The task is to find the biaxial strain in the (001) plane at which Ga2O3 (C2/m) has a band gap of 3.06 eV, allowing a deviation of 0.02 eV. To do so, we perform calculations with r2SCAN in GPAW. The crystal structures used here had previously been relaxed with PBEsol. It should be kept in mind that runs are possible at -1.2, 0, +1.2 and +2.4 % and at no other settings.

Our starting point is 0 %, which gives 2.94 eV.

So far the result is too low. To find out which direction raises it, we try -1.2 % and obtain 3.06 eV.

This lies within the tolerance, and we stop the search at this point.